# Screening niobium-doped crystals for a crystal with a given maximum gap near the Fermi level

The aim is to find which of 9 niobium-doped crystals has a maximum gap near the Fermi level of 1.169 eV within 0.020 eV. Calculations with GFN1-xTB in tblite 0.8.0 treat the candidates one after the other.

The following table collects the distance to the site's neighbours of each candidate as obtained in earlier calculations.

| candidate | crystal structure | defect | mean distance to neighbours (Å) |
|---|---|---|---|
| W3SeS5 | Cm | Nb-doped, cell of 27 atoms | 2.444 |
| WSeS | P6_3mc | Nb-doped, cell of 24 atoms | 2.476 |
| W3MoS8 | Pmm2 | Nb-doped, cell of 24 atoms | 2.428 |
| MoS2 | P6_3/mmc | Nb-doped, +1.5% biaxial strain in the (0001) plane, cell of 24 atoms | 2.415 |
| WMoSe4 | P-6m2 | Nb-doped, −1.2% biaxial strain in the (0001) plane, cell of 24 atoms | 2.518 |
| WMoS4 | P-6m2 | Nb-doped, +2% biaxial strain in the (0001) plane, cell of 24 atoms | 2.427 |
| WSe2 | P6_3/mmc | Nb-doped, cell of 24 atoms | 2.522 |
| WMo3Se8 | Pmm2 | Nb-doped, cell of 24 atoms | 2.538 |
| W2MoS6 | Cm | Nb-doped, cell of 36 atoms | 2.427 |

The choice of candidates follows a trend seen in earlier results for niobium-doped crystals. In these, a larger distance to the site's neighbours usually comes with a smaller maximum gap near the Fermi level. Nb-doped MoS2 comes first, with a calculated maximum gap near the Fermi level of 1.195 eV. To bring the value down, we move to Nb-doped WMoS4, which has a larger distance to the site's neighbours (2.427 Å). Its result is 1.164 eV. This crystal fulfils the criterion, which concludes the search.